**Tuning the mean nearest-neighbour distance of Sn (Ia-3) by share of Sn replaced by Ge**

I wanted to find the share of Sn replaced by Ge at which Sn (Ia-3) had a mean nearest-neighbour distance of 2.517 Å, to within 0.020 Å, and ran r2SCAN calculations in VASP to find it. Only the settings 0, 25, 50, 75 and 100 % were available for runs, so I could not check anything in between.

I started at 0 %, which gave 2.840 Å. The result from the first run, made at an end setting, was too high. Because no setting existed past that end, the search could only continue in one direction, and 50 % gave 2.578 Å. Still not far enough, though the direction was right, so I continued to 100 %. That gave 2.429 Å. A linear estimate from the previous two points gave about 70 %. I ran the nearest available setting, 75 %, which gave 2.512 Å. With that run inside the tolerance, the search was complete after four runs.